The volume per atom of BaTaO3 (cubic perovskite) depends on the biaxial strain in the (111) plane. We look for the biaxial strain in the (111) plane that gives 13.989 Å³, within 0.030 Å³. For this we run MACE-MPA-0 calculations in MACE 0.3.16. The calculations can be done only at -2, -1, 0, +1 and +2 %.

The first setting tried is 0 %. It yields 14.131 Å³.

Our value is too high. It is known that stretching a crystal usually gives it more volume. This points to −1 % as the next setting. With −1 %, the value is 13.996 Å³.

The result agrees with 13.989 Å³ within the tolerance. The search ends after two runs.